### Si3SnO8 (P2/m): adjusting biaxial strain in the (001) plane to reach a given strain normal to the plane

At what biaxial strain in the (001) plane does the strain normal to the plane of Si3SnO8 (P2/m) reach 1.0 %, within 0.2 %? We answer this with rigid-ion Morse calculations in LAMMPS 22 Jul 2025. Only -1.6, -0.8, +0.8 and +1.6 % can be used as settings for the runs.

At +0.8 % the result is −0.7 %. So far the result is too low, and a crystal that is stretched in a plane usually gets thinner across it. That points to −1.6 %, which gives 1.5 %. The last two points, joined by a straight line, meet the target at about −1.05 %. We used −0.8 %, the nearest setting, which gives 0.7 %. Neither −1.6 % nor −0.8 % gets within the tolerance of the target, although 1.0 % lies between their results and the two settings are neighbours. The nearer is −0.8 %, giving 0.7 %. Interpolating linearly gives about −1.10 %.